**Search over biaxial strain in the (001) plane for a chosen density of states near the Fermi level of SmMn2Si2 (I4/mmm)**

The question is which biaxial strain in the (001) plane brings the density of states near the Fermi level of SmMn2Si2 (I4/mmm) to 2.378 states/eV per atom, within 0.006 states/eV per atom. Each run uses LDA in FLEUR MaX-R8.1. The geometries come from an earlier relaxation with PBEsol. Only the settings -3, -2, -1 and 0 % are available for runs.

At 0 %, the result is 2.486 states/eV per atom. The first run used the extreme setting and gave a value that is too high, so only settings on one side remain. The next is -2 %, which gives 2.392 states/eV per atom. Going further in the same direction, to -3 %, gives 2.375 states/eV per atom. This is within tolerance of the target, 2.378 states/eV per atom, and the search ends after three runs. Interpolating between runs puts exactly 2.378 states/eV per atom at about -2.82 %.